**Reaching a target minimum direct gap in MgSiN2 (Pna2_1) by varying the biaxial strain in the (010) plane**

Which biaxial strain in the (010) plane gives MgSiN2 (Pna2_1) a minimum direct gap of 4.7 eV, within 0.1 eV? We find out by calculation with LDA in CP2K. Runs are available only at 0, +1, +2 and +3 %.

First run: at +2 %, the result is 4.4 eV.

This value is too low. One run does not show which way to go. So a second run is made at 0 %, and it gives 4.7 eV.

This meets the target within the tolerance. The search took two runs.